The aim is to find the biaxial strain in the (100) plane at which the volume per atom of GeSnTeSe (Pmc2_1) reaches 26.944 Å³, within 0.080 Å³. This is determined by calculations with rev-vdW-DF2 in VASP. Runs can be carried out at -2, -1, 0, +1 and +2 % only.

An initial calculation at −1 % yields 27.355 Å³. With the value too high, the relation that stretching a crystal usually gives it more volume determines the side on which to continue. The run at −2 % returns 26.970 Å³. This result is within the tolerance, and the search ends after two runs.